### Finding the strain along [100] under uniaxial stress at which Si11Ge3 (Imm2) reaches the wanted density

Using r2SCAN in VASP, we search for the strain along [100] under uniaxial stress at which the density of Si11Ge3 (Imm2) equals 2.990 g/cm³ within 0.005 g/cm³. Runs are possible only at -1.5, 0, +1.5 and +3 %.

At +3 %, the first run gives 2.973 g/cm³. So far the result is too low, and stretching a crystal usually lowers its density. The search therefore moves to 0 %, giving 3.026 g/cm³.

A straight line through the last two runs reaches the target at about +2.0 %. The nearest available setting, +1.5 %, gives 2.999 g/cm³. No setting meets the target. +1.5 % and +3 % are neighbours and bracket 2.990 g/cm³, yet both miss the tolerance. Closest: +1.5 %, at 2.999 g/cm³. Linear interpolation places the target near +2.0 %.